We looked for the pressure that brings the minimum direct gap of HC4NCl (P-1) to 1.59 eV (tolerance 0.01 eV), calculating with r2SCAN+D3(BJ) in the unnamed code. Only 0, 2, 4 and 6 GPa can be used as settings for the runs.

The first run, at 4 GPa, gives 1.65 eV. Too high, but a single run gives no direction, so we added a run at 2 GPa. It gives 1.71 eV. Drawing a straight line through the last two results suggests about 6.0 GPa. The nearest setting we can use is 6 GPa, giving 1.59 eV. That is within the tolerance of the target, so the search stops here.